Task: find the biaxial strain in the (11-20) plane that gave Mg3ZnO4 (P3m1) a volume per atom of 11.58 Å³, to within 0.03 Å³. The calculations were done with PBEsol in GPAW 26.7.0. The available settings were -3, -1.5, 0, +1.5 and +3 %, and no calculations were made between or beyond them.

The first run, at 0 %, gave 11.89 Å³.

The result so far was too high. Since stretching a crystal usually gives it more volume, the next run used −3 %, which gave 11.58 Å³. This fell within the tolerance, so the search was complete after two runs.